### Selecting one of the crystals of space group Cm by its formation energy

Among 9 crystals of space group Cm, I looked for one with a formation energy of -2.741 eV/atom within 0.100 eV/atom, calculating the formation energy with SevenNet-0+D3(BJ) in SevenNet 0.13.0 for one candidate at a time.

Earlier calculations provide the volume per atom for each of the candidates. These values are collected in the table below.

| candidate | volume per atom (Å³) |
|---|---|
| TaNbAl2O8 | 11.972 |
| ZnSnO2 | 16.076 |
| MgCdHgO3 | 15.318 |
| CdH2O2 | 10.038 |
| Al2Ga2SbAs3 | 24.098 |
| AlIn2PN2 | 16.927 |
| Bi4TeSe5 | 29.346 |
| W2Mo2Se3S5 | 18.159 |
| GdAl2GaO6 | 11.353 |

Within crystals of space group Cm, earlier calculations show that the formation energy mostly rises together with the volume per atom, such that a larger volume per atom means a higher formation energy. The search followed this trend.

The first candidate was Bi4TeSe5, for which I obtained a formation energy of -0.391 eV/atom.

The result lies above the target, which calls for a smaller volume per atom. I took MgCdHgO3, at 15.318 Å³, and its calculation gave -1.326 eV/atom.

That is too high. Moving to a smaller volume per atom, I calculated GdAl2GaO6, whose volume per atom is 11.353 Å³, and found -2.738 eV/atom.

This matches the target of -2.741 eV/atom within the tolerance, so the search ended here after three runs.